# Ni3PtSi3Ge (Pm): finding the right strain along [100] under uniaxial stress for a target transverse strain

We want the transverse strain of Ni3PtSi3Ge (Pm) at 0.6 %, within 0.1 %, and need the strain along [100] under uniaxial stress that gets us there. Method: LDA, program: VASP. The available settings are limited to -3, -1.5, +1.5 and +3 %, and the answer must be sought among these.

We started at -3 % and got 1.1 %.

The value so far is too high. Since a crystal that is stretched in one direction usually shrinks across it, the next run uses -1.5 %, which gives 0.5 %. That is within the tolerance, so the search stops here after two runs.